# Setting the strain along [100] under uniaxial stress to reach a chosen uniaxial stress in Ta2WMoP4 (Pmm2)

At which strain along [100] under uniaxial stress does the uniaxial stress of Ta2WMoP4 (Pmm2) come to 1.26 GPa? We accept results within 0.20 GPa. The calculations use PBEsol in VASP. The runs are limited to -1, -0.5, +0.5 and +1 %.

We start at -0.5 %. The result is -1.23 GPa.

The result was too low, so the setting had to change. From physics, more stretching needs more tensile stress. This points to +0.5 %, which gave 1.19 GPa.

That is close enough to the target of 1.26 GPa. The search stops here.